Aim: find the pressure at which Th2P2SeS (P2_1/m) has a lattice parameter b of 4.0206 Å, within 0.0030 Å. Calculations with r2SCAN in the unnamed plane-wave code. Only the following settings are open for runs: 0, 1, 2, 3 and 4 GPa.

First run at 3 GPa: 3.9913 Å.

Current value: too low. Since pressure usually shortens the lattice parameters, the next setting is 2 GPa. Result: 4.0050 Å.

A straight line through the last two runs reaches the target at about 0.9 GPa. Nearest available setting 1 GPa: 4.0194 Å.

The target was 4.0206 Å, and this result is within tolerance. Done.